# Pressure and the volume per atom of Co2NiRuSi8 (R3m)

This search looked for the pressure that brought the volume per atom of Co2NiRuSi8 (R3m) to 13.146 Å³, within 0.020 Å³, using r2SCAN calculations in VASP. No runs were possible at settings other than 0, 2.5, 5 and 7.5 GPa.

The first run, at 5 GPa, gave 12.834 Å³.

At this point the result was too low. It is known that pressure lowers the volume per atom, so the search moved to 0 GPa. This gave 13.157 Å³.

Since this lay within the tolerance, the search was complete.

An interpolation between the results placed exactly 13.146 Å³ at about 0.17 GPa.